Solving for thickness of a film with (111) faces at a prescribed net spin moment per atom of Fe (bcc)

Target: a net spin moment per atom of 2.198 μB within 0.010 μB for Fe (bcc). Variable: thickness of a film with (111) faces. Calculations: PBE, GPAW. All structures were first relaxed with PBEsol. Only the settings 4.9, 8.1, 11.3 and 14.6 Å are available for calculation.

At 8.1 Å, the first run gives 2.313 μB. Above the target, with no direction known from a single run. Run 2, at 4.9 Å: 2.553 μB.

The step moved away from the target. Reversing, to 11.3 Å, gives 2.225 μB. The last step went the right way but not far enough, so 14.6 Å, further on, is next. It gives 2.199 μB. The target is 2.198 μB, and this result is within the tolerance. Total: four runs.